The aim is to find, among 14 crystals that contain silicon, one with a band gap on the k-point mesh of 3.38 eV, within 0.10 eV. Candidates are calculated one by one with PBE+U in VASP 6.6.1. A gap below 0.1 eV counts as zero. The table below lists the mean atomic mass already known for each candidate.

```
candidate     structure  mean atomic mass (u)
Eu2SiO4          P2_1/c                  56.6
MnCdSi2O6          C2/c                  32.0
RbGdSiSe4    P2_12_12_1                  83.8
Rb2FeSi2O6       C222_1                  34.4
EuSi4O9           P-6c2                  29.2
Eu2NiSi12        P4/nbm                  46.6
BaCo2Si2O8           P1                  33.8
LiFeSi2O6          C2/c                  21.5
K3FeSi2O7      P6_3/mmc                  26.3
CaFe2Si4O12          C2                  24.0
Li2MnSiO4        Pmn2_1                  20.1
Eu4MgSi2N6         Fddd                  59.4
Eu2AuPd3Si4       P-4m2                  93.2
Ca2MnSi2O7      P-42_1m                  25.3
```

The choice follows a trend seen in earlier results for crystals that contain silicon: where the mean atomic mass is higher, the band gap on the k-point mesh is mostly smaller.

Starting with Rb2FeSi2O6 gives a band gap on the k-point mesh of 2.66 eV. To bring the value up, Li2MnSiO4 is taken next, with a lower mean atomic mass of 20.1 u. It gives 3.36 eV. This is the crystal that was looked for, after two runs.